### Finding the biaxial strain in its plane that gives AlCl3 (single layer) a chosen band gap

For AlCl3 (single layer), the question is at which biaxial strain in its plane the band gap reaches 9.230 eV, within 0.007 eV. Calculations with GLLB-SC in GPAW answer it one run at a time. Before these calculations, each structure was relaxed with another method, r2SCAN. It helps to keep in mind that the calculations cover just -1, 0, +1 and +2 %, and nothing beyond these settings.

Starting at +1 %, the calculation returns 9.243 eV. Since the result lies above the target and one run says nothing about the trend, a second run follows at +2 %. The result is 9.251 eV. A straight line through the last two runs reaches the target at about -0.6 %. The nearest available setting is -1 %, which gives 9.123 eV. The target lies between the results at -1 % and +1 %, so the next run is at 0 %, between the two. It gives 9.207 eV. The search ends without a match. Between 0 % and +1 %, which sit next to each other among the available settings, the result passes through 9.230 eV, but neither run lands close enough. Of the two, +1 % comes nearest, at 9.243 eV. Interpolating in a straight line suggests the target would be reached at about +0.6 %.

The table below lists every run described above, in the order in which it was carried out.

| strain (%) | band gap (eV) |
|---|---|
| 1 | 9.243 |
| 2 | 9.251 |
| -1 | 9.123 |
| 0 | 9.207 |